The question is which of 13 crystals that contain aluminium has a minimum direct gap of 0.51 eV to within 0.10 eV. The minimum direct gap is obtained candidate by candidate from PBE calculations in Quantum ESPRESSO.

From earlier calculations, the formation energy of each candidate is already known, and the values are listed below.

```
candidate            formation energy (eV/atom)
Be2AlN2Cl (P-6m2)                        -0.798
Al2GaInCd2O8 (Pm)                        -1.869
Al6As5P (P3m1)                           -0.506
Al5GaN6 (R3)                             -1.229
YAlGaN3 (P2_1)                           -1.094
AlH3O3 (P2_12_12_1)                      -1.728
AlGa6InN8 (P-42m)                        -0.490
Sc2AlGaIn2N6 (Pm)                        -0.660
Al5Sb2As3 (R3m)                          -0.327
YSc2Al2GaN6 (C2)                         -1.191
Sc2AlGaN4 (Pm)                           -1.244
Al4SbAs2P (Pm)                           -0.414
Mg2Al2GaInO8 (Pm)                        -2.407
```

Earlier results for crystals that contain aluminium show that those with a higher formation energy mostly have a smaller minimum direct gap, and we use this to guide the choice of the next candidate. The search starts with Mg2Al2GaInO8, for which the result is 2.78 eV. That is too high, so the next candidate should have a higher formation energy: Sc2AlGaN4, with -1.244 eV/atom, which gives 2.69 eV. The result is too high, so we pick Al5Sb2As3, which has a higher formation energy of -0.327 eV/atom. Its calculation gives 0.47 eV. We have therefore found the crystal in question and can stop here.